The target is a formation energy of -1.62 eV/atom, with a tolerance of 0.08 eV/atom. The candidates are 13 crystals of space group I-4 that contain oxygen. The formation energy comes from r2SCAN calculations in VASP, one crystal at a time. For each candidate, the mean nearest-neighbour distance is known from earlier calculations. The values follow.

```
candidate   mean nearest-neighbour distance (Å)
Hf2SiGeO8                                 1.786
LiLaZrHfO6                                2.152
LuHf2TaO8                                 1.996
NaLaZrHfO6                                2.163
Ca2WTeO8                                  1.920
BaSrZrSnO6                                2.203
SrCaNbGaO6                                2.088
KLaZrHfO6                                 2.184
AgSnBO4                                   1.670
ScSbO4                                    1.882
WPb2TeO8                                  1.949
Hf2NbVO8                                  1.954
ZnAgPO4                                   1.719
```

The choice is guided by earlier results for crystals of space group I-4 that contain oxygen. In these, a larger mean nearest-neighbour distance mostly comes with a lower formation energy.

1. The first candidate is LuHf2TaO8. Its formation energy comes out at -3.68 eV/atom.
2. The result is below the target. The next candidate should have a smaller mean nearest-neighbour distance. ZnAgPO4, at 1.719 Å, gives -1.81 eV/atom.
3. The last two points, joined by a straight line, reach the target near a mean nearest-neighbour distance of 1.691 Å. AgSnBO4 is the nearest candidate left (1.670 Å). It gives -1.61 eV/atom.

The target is met by AgSnBO4, whose value is -1.61 eV/atom.